**Search over pressure for a chosen volume per atom in Ga2TeS (P4/mmm)**

The volume per atom of Ga2TeS (P4/mmm) is to be brought to 20.955 Å³ (tolerance 0.060 Å³) by varying the pressure. Each run uses PET-OMAD-S in UPET. Runs can be set up at 0, 1, 2, 3 and 4 GPa. Intermediate settings are not possible.

At 0 GPa the first run gives 21.259 Å³.

Value too high at this point. Because pressure lowers the volume per atom, the correction points toward 1 GPa. Run at 1 GPa: 20.929 Å³.

That meets the target 20.955 Å³ within tolerance. Search stopped after two runs.